### How I found the biaxial strain in the (001) plane for a chosen minimum direct gap in GaInO3 (C2/m)

Here the goal is a minimum direct gap of 1.744 eV for GaInO3 (C2/m), to within 0.040 eV, by adjusting the biaxial strain in the (001) plane. I did the calculations with PBEsol in Quantum ESPRESSO. For this I'm restricted to runs at -3, -1.5, 0, +1.5 and +3 %.

At -3 % the first calculation gives 1.964 eV.
With the first run placed at one end of the range of settings and its result too high, all remaining candidates lie on a single side. Among them, -1.5 % comes next, and it gives 1.856 eV.
From a linear estimate on the last two runs, the target should be at about +0.1 %. I went with 0 %, the nearest option, and it gives 1.666 eV.
Neither -1.5 % nor 0 % is within the tolerance, although 1.744 eV lies between their results and there is no setting in between. 0 % is the closest, giving 1.666 eV. Linear interpolation gives about -0.6 % for the target.